For NiCu (R-3m), the goal is a density of 9.783 g/cm³, with a tolerance of 0.006 g/cm³. The setting to vary is the strain along [1-100] under uniaxial stress, and each run is an LDA calculation in VASP. The available runs cover -2.4, -1.6, -0.8 and 0 % and nothing in between.

We start at 0 % and obtain 9.739 g/cm³. The value so far is too low. Since stretching a crystal usually lowers its density, the next setting to try is -1.6 %, which gives 9.796 g/cm³.

The results at -1.6 % and 0 % bracket the target. A run at -0.8 %, between them, yields 9.768 g/cm³. The result for -1.6 % and the result for -0.8 % lie on either side of 9.783 g/cm³, and these two settings are neighbours, so nothing in between is available. Neither value is within the tolerance. The closest is 9.796 g/cm³, obtained with -1.6 %, and a straight line between the two results reaches the target at about -1.23 %.